Selecting from films that contain phosphorus by surface energy

In this example we search 11 films that contain phosphorus for a surface energy of 1.10 J/m², allowing 0.03 J/m², and we calculate the surface energy of one candidate at a time with LDA in SIESTA 5.4.2. Earlier calculations provide the mean nearest-neighbour distance for each of the candidates, and we collect these values in the table that follows.

| candidate | crystal structure | film | mean nearest-neighbour distance (Å) |
|---|---|---|---|
| BaNiAgP2(100) | I-4m2 | 4.1 Å | 2.398 |
| Ca4SbPO(100) | I4mm | 6.8 Å | 2.494 |
| AlP(11-20) | NiAs type | 5.4 Å | 2.397 |
| Ga3AsP2(010) | Imm2 | 11.7 Å | 2.354 |
| Ga3As2P(11-20) | P3m1 | 7.9 Å | 2.379 |
| Al4PN3(11-20) | P3m1 | 8.2 Å | 1.900 |
| Ba2PCl(11-20) | R-3m | 11.4 Å | 3.065 |
| WP(100) | Pnma | 11.4 Å | 2.432 |
| NaSnP(11-20) | P6_3mc | 5.8 Å | 2.613 |
| Na3P(0001) | P6_3/mmc | 4.4 Å | 2.815 |
| InP(10-10) | wurtzite | 10.9 Å | 2.501 |

Earlier results for films that contain phosphorus show that those with a larger mean nearest-neighbour distance mostly have a lower surface energy, and this guides our choice among the candidates.

The search opens with AlP(11-20), whose calculated surface energy is 1.35 J/m².

As the last result is too high, we pick InP(10-10), whose mean nearest-neighbour distance of 2.501 Å is larger, and find 0.70 J/m².

A straight line through the last two results puts the target at a mean nearest-neighbour distance of about 2.437 Å. Of the crystals left, WP(100) comes nearest, with 2.432 Å, and it gives 2.77 J/m².

This is too high, so a crystal with a larger mean nearest-neighbour distance is chosen next: Ca4SbPO(100), with a mean nearest-neighbour distance of 2.494 Å. It gives 1.11 J/m².

That falls within the tolerance, so the search ends here with this crystal after four runs.